The task was to identify, among 13 crystals of space group R3m, a crystal with a band gap of 0.82 eV ± 0.05 eV. I calculated candidates one by one using r2SCAN+D4 in VASP.

Earlier calculations provide the volume per atom for all candidates. I list them here.

\begin{tabular}{lr}
\hline
candidate & volume per atom (Å³) \\
\hline
GaTe & 30.64 \\
BiSbS3 & 25.35 \\
InTe & 36.30 \\
Al2Ga3As5 & 22.56 \\
ZnCd2HgSe2S2 & 25.46 \\
Al2Ga3P5 & 20.13 \\
ZnCdSeS & 23.78 \\
ZnIn2S4 & 22.80 \\
GaSbTe2Se & 28.35 \\
Sb2TeS2 & 26.96 \\
BiSbTe3 & 34.15 \\
InBiTe3 & 33.55 \\
BiSbSe3 & 28.27 \\
\hline
\end{tabular}

Earlier results for crystals of space group R3m link the two properties: a larger volume per atom mostly means a smaller band gap. I pick the candidate accordingly. Starting candidate: BiSbTe3, result 0.51 eV. Since the value falls short of the target, I took GaTe, whose volume per atom is smaller at 30.64 Å³. The result was 0.68 eV. A straight line through the last two results puts the target at a volume per atom of about 27.75 Å³. Of the remaining candidates, BiSbSe3 comes nearest (28.27 Å³), and it gave 0.43 eV. Contrary to the rule of thumb, BiSbSe3 lies further from the target. The volume per atom is evidently not all that counts, and I went on with further candidates. Since the value falls short of the target, I took ZnCdSeS, whose volume per atom is smaller at 23.78 Å³. The result was 1.67 eV. By a linear estimate from the last two results, the target corresponds to a volume per atom near 26.86 Å³. The closest candidate left is Sb2TeS2, at 26.96 Å³. It gave 0.84 eV. With this result inside the tolerance, I have found the crystal, after five runs.